The task is to find the biaxial strain in the (001) plane for which the maximum atomic spin moment of Cr2CoSe4 (C2/m) equals 2.892 μB, allowing 0.005 μB. Runs are done with PBEsol in VASP 6.6.1. Calculations are limited to the settings -1.5, 0, +1.5 and +3 %.

At 0 % the result is 2.866 μB. That is below the target. With only one point the direction is unclear, so a second run at +3 %, giving 2.902 μB. The last two runs, joined by a straight line, meet the target at roughly +2.2 %. Using +1.5 %, the nearest available, gives 2.889 μB. That meets the target of 2.892 μB within tolerance. No further runs needed.